We want to find, among 10 films that contain yttrium, one whose density of states near the Fermi level is 0.369 states/eV per atom to within 0.020 states/eV per atom. Each candidate is calculated in turn with r2SCAN in the unnamed plane-wave code. Earlier calculations provide the mean nearest-neighbour distance of each candidate, and we list these values here.

```
candidate	crystal structure	film	mean nearest-neighbour distance (Å)
Y4ScAs5(001)	I4/m	8.5 Å	2.8104
Y4Ni3Si(001)	–	11 Å, Si at the surface	2.5993
YNi2Ge2(100)	I4/mmm	8.1 Å	2.4271
Y2AlRe2Sb(010)	Amm2	6.3 Å	2.6623
Y4InAgHg2(11-20)	R-3m	7.8 Å	3.1319
YIr2Si2(100)	I4/mmm	12.0 Å	2.4963
YNi2B2C(100)	I4/mmm	3.5 Å	1.7964
YSn3(111)	Cu3Au type	5.4 Å	3.2723
Y2CO(10-10)	R-3m	4.0 Å	2.1805
Th3Y(111)	Cu3Au type	8.6 Å	3.4905
```

For films that contain yttrium, a larger mean nearest-neighbour distance mostly goes with a higher density of states near the Fermi level, as earlier results show. We use this to choose among the candidates.

Starting with YIr2Si2(100), we obtain 0.471 states/eV per atom. The value lies above the target, so the next candidate should have a smaller mean nearest-neighbour distance. We choose YNi2Ge2(100) (2.4271 Å) and obtain 0.628 states/eV per atom. The result for YNi2Ge2(100) moved away from the target, against the rule of thumb, so the mean nearest-neighbour distance is evidently not all that matters. Being above the target, this points to a smaller mean nearest-neighbour distance, so we try Y2CO(10-10) at 2.1805 Å. It yields 0.377 states/eV per atom. The result agrees with 0.369 states/eV per atom within the tolerance, so this is the crystal that was sought.